The question here is at which strain along [0001] under uniaxial stress the mean nearest-neighbour distance of GaN (wurtzite) reaches 1.9342 Å, to within 0.0010 Å. We answer it with PBEsol calculations in Quantum ESPRESSO 7.5. Any answer must be taken from the settings that can actually be run, which are -3.6, -2.4, -1.2 and 0 %.

A first calculation at -1.2 % yields 1.9425 Å. As stretching a crystal usually moves its atoms apart, and the result so far is too high, -3.6 % is tried next. It yields 1.9260 Å. A straight line through the last two runs reaches the target at about -2.4 %. The nearest available setting is -2.4 %, which gives 1.9336 Å. This meets the target of 1.9342 Å within the tolerance, so no further runs are needed.